Worked solution: matching the band gap of WO3 (P6/mmm) by choice of biaxial strain in the (11-20) plane

The task is to find the biaxial strain in the (11-20) plane that brings the band gap of WO3 (P6/mmm) to 0.74 eV within 0.01 eV. I use MS-PBEl in VASP for each run. I did not relax the structures again, as this had been done beforehand with HSE06. For the calculations, I am limited to -1, 0, +1 and +2 %.

The first run, at 0 %, gives 0.78 eV. The value is above the target. To learn which direction lowers it, I run a second point at +2 % and get 0.70 eV. I draw a straight line through the last two results. It meets the target near +1.0 %, so I run at +1 %, the closest setting, and get 0.74 eV. I am now within the tolerance of the target and stop after three runs.